We search 14 crystals that contain iron for one with a formation energy of -1.08 eV/atom to within 0.06 eV/atom, running PBE calculations in VASP 6.6.1 one candidate at a time. From earlier calculations we already know the mean nearest-neighbour distance of each candidate:

```
candidate,mean nearest-neighbour distance (Å)
Fe2CuAuAs2 (P-4m2),2.4910
InFeO3 (R32),2.0489
Fe2Co7Pt (P3m1),2.4787
Fe5Ni3 (Cmmm),2.4251
Fe3W2MoGe2 (Pmmm),2.6478
FeRuPb2O6 (Fm-3m),2.1366
Fe3Co2Pd (P-3m1),2.4574
Fe4PdRu (Cmme),2.4761
Fe7Ni (Im-3m),2.4668
CdFeTe2 (P-4m2),2.6767
FePO4 (P3_121),1.6020
Fe3Co2 (P4/mmm),2.4598
Fe2SbP (P-6m2),2.3613
FeRuBi2O6 (R3),2.0880
```

In earlier results for crystals that contain iron, mean nearest-neighbour distance and formation energy mostly rise together: a larger mean nearest-neighbour distance tends to mean a higher formation energy.

The search begins with Fe2SbP, which gives -0.08 eV/atom. Too high. We move to InFeO3, whose mean nearest-neighbour distance is smaller at 2.0489 Å, and get -1.34 eV/atom. A straight line through the last two results puts the target at a mean nearest-neighbour distance of about 2.1134 Å. Of the crystals left, FeRuPb2O6 comes nearest, at 2.1366 Å, and gives -1.05 eV/atom. That meets the target of -1.08 eV/atom, and this crystal is the one we were after.